Calculations in VASP 6.6.1 with LDA are used here. They should find the pressure at which Ag3Sn (P-6m2) reaches a lattice parameter a of 2.9709 Å, within 0.0040 Å. We may pick from 0, 2.5, 5, 7.5 and 10 GPa. No other setting can be run.

The search begins at 0 GPa, with a result of 3.0095 Å. Here the result is too high. It is known that pressure usually shortens the lattice parameters. Following this, we try 2.5 GPa. It yields 2.9842 Å. Closer, but not there. A run further on, at 5 GPa, gives 2.9622 Å. So no available setting works. The neighbours 2.5 GPa and 5 GPa bracket 2.9709 Å, but both results fall outside the tolerance. 5 GPa is closest, with 2.9622 Å. A straight line through the two results meets the target at roughly 4.0 GPa.